### Searching crystals that contain oxygen for a target volume per atom

LDA+U calculations in SIESTA, one candidate at a time, are used to find which of 9 crystals that contain oxygen has a volume per atom of 10.032 Å³ to within 0.100 Å³. Candidates with their known mean atomic mass:

| candidate | mean atomic mass (u) |
|---|---|
| Zr2HfTiO8 (C222) | 44.73 |
| Ca2TiSnO6 (Amm2) | 34.27 |
| TiSnPb2O6 (Fm-3m) | 67.70 |
| HfGeO4 (Cmmm) | 52.52 |
| ScVO4 (I4_1/a) | 26.65 |
| Ta3SbN4O4 (Cm) | 65.39 |
| BaCaTiO4 (I4mm) | 41.32 |
| Ba3ZrHf2O9 (Cmmm) | 66.95 |
| Sr2TiSnO6 (I4/m) | 43.78 |

In earlier results for crystals that contain oxygen, mean atomic mass and volume per atom mostly rise together: a higher mean atomic mass goes with a larger volume per atom. The next candidate is chosen on that basis. Run 1, Ta3SbN4O4: 13.356 Å³. Too high, so a crystal with a lower mean atomic mass is next: ScVO4 (mean atomic mass 26.65 u). It gives 10.024 Å³. This crystal is the one that was looked for, and the search ends.